# How to tune the shortest interatomic distance of Ge (Im-3m) through the isotropic strain

Our goal is a shortest interatomic distance of 2.465 Å for Ge (Im-3m), within 0.004 Å, and the setting we can change is the isotropic strain. We find it by running PBEsol calculations in the unnamed code. The settings available to us are limited to -1.79, -0.41, 0 and +1.45 %, so the search has to stay within these values.

To start, we run the calculation at 0 %. It gives 2.477 Å. The value so far is too high. We know that stretching the lattice lengthens the bonds, so the next setting should lie on the side this points to. We try -1.79 %, which gives 2.432 Å. A straight line through the last two runs reaches the target at about -0.48 %. The nearest setting available is -0.41 %, and it gives 2.467 Å. This run, at -0.41 %, gives 2.467 Å and so meets the target. We are done after three runs.